## Finding the biaxial strain in its plane at which HfMoTe4 (single layer) has the desired film height

The aim is to find the biaxial strain in its plane at which the film height of HfMoTe4 (single layer) comes to 4.167 Å, within 0.007 Å. Calculations with CHGNet 0.3.0 in the chgnet package are used for this. Runs may be made at -0.8, 0, +0.8 and +1.6 %. No other settings are possible.

A first run is made at 0 %. It gives 4.114 Å.

Too low. With one run only, the direction is unclear, and a second run at +1.6 % is made. It yields 4.027 Å.

By a linear estimate from the last two runs, the target lies near -0.97 %. The closest available setting, -0.8 %, gives 4.163 Å.

The target is 4.167 Å, and this result falls within the tolerance. The search ends after three runs.

For reference, the runs are collected in the following table in the order carried out.

```
strain (%)  height (Å)
0                4.114
1.6              4.027
-0.8             4.163
```